Formation energy among crystals of four elements

We looked for a crystal among 12 crystals of four elements whose formation energy is -2.4494 eV/atom, with a tolerance of 0.1000 eV/atom. Each candidate was calculated in turn with PBE in CP2K 2026.2.

From earlier calculations we already know the volume per atom for every candidate. These values are shown here:

| candidate | structure | volume per atom (Å³) |
|---|---|---|
| TaMoSnC | Pmm2 | 18.56 |
| HfTiAsC | P4/mmm | 15.54 |
| HgPb2TeS2 | I4mm | 29.95 |
| NbVAg2O6 | R3 | 12.23 |
| KSn2AsBr2 | P-6m2 | 32.50 |
| ZrHf2NbO8 | Pmm2 | 11.19 |
| AlGaInAs3 | Cm | 25.70 |
| ZrPd2PtGe2 | P2/m | 16.97 |
| ScAlInN3 | Imm2 | 11.14 |
| HfTiPb2O6 | R3m | 13.57 |
| NbW2SiGe5 | Cm | 15.63 |
| Ba4Ti3SnO12 | R3m | 13.98 |

To pick candidates, we used a trend from earlier results for crystals of four elements. There, a larger volume per atom mostly comes with a higher formation energy. For KSn2AsBr2, our first candidate, we get a formation energy of -0.7801 eV/atom. This is too high, so next we tried a crystal with a smaller volume per atom: AlGaInAs3, whose volume per atom is 25.70 Å³. It gives -0.3365 eV/atom. For AlGaInAs3, the result moved away from the target, against the rule of thumb, so the volume per atom is not all that counts. We carried on with the search. Since the value is above the target, the next choice is HfTiPb2O6, whose volume per atom is smaller at 13.57 Å³. The result is -2.4483 eV/atom. So this is the crystal we were looking for.